In this exercise, the Grüneisen parameter of 15 crystals that contain ruthenium is calculated one at a time with PBEsol in VASP 6.6.1 until one comes within 0.03 of 1.75.

Earlier calculations give the bulk modulus of each candidate, listed in the table below.

```json
[
  {"candidate": "ScTi3Ru4", "structure": "Im-3m", "bulk modulus (GPa)": 214.93},
  {"candidate": "LuRu", "structure": "CsCl type", "bulk modulus (GPa)": 140.54},
  {"candidate": "Ir3Ru", "structure": "Cu3Au type", "bulk modulus (GPa)": 381.43},
  {"candidate": "Al3Rh2Ru", "structure": "P-3m1", "bulk modulus (GPa)": 217.88},
  {"candidate": "Al3Cu2Ru", "structure": "P4/mmm", "bulk modulus (GPa)": 155.46},
  {"candidate": "LiAl2Ru", "structure": "Heusler", "bulk modulus (GPa)": 131.51},
  {"candidate": "Al2CoRu", "structure": "P4/mmm", "bulk modulus (GPa)": 206.21},
  {"candidate": "ZrRu", "structure": "CsCl type", "bulk modulus (GPa)": 199.49},
  {"candidate": "TaRuWMo", "structure": "F-43m", "bulk modulus (GPa)": 289.27},
  {"candidate": "Al3NiRu2", "structure": "P-3m1", "bulk modulus (GPa)": 205.43},
  {"candidate": "IrRu", "structure": "P-3m1", "bulk modulus (GPa)": 371.25},
  {"candidate": "Pt3Ru", "structure": "Cu3Au type", "bulk modulus (GPa)": 303.38},
  {"candidate": "GaRu", "structure": "CsCl type", "bulk modulus (GPa)": 227.98},
  {"candidate": "NiIrRu2", "structure": "P-6m2", "bulk modulus (GPa)": 322.16},
  {"candidate": "TiRu", "structure": "CsCl type", "bulk modulus (GPa)": 234.44}
]
```

The choice is guided by earlier results for crystals that contain ruthenium, where a larger Grüneisen parameter is mostly found together with a higher bulk modulus. Starting with Al3Rh2Ru, the result is 1.82. Since the result is too high, we pick a crystal with a lower bulk modulus, namely ZrRu (199.49 GPa), and get 1.64. From a linear estimate based on the last two results, the target lies near a bulk modulus of 210.73 GPa. We take ScTi3Ru4 (214.93 GPa) and get 1.74. That is within the tolerance, so this crystal is the answer, found after three runs.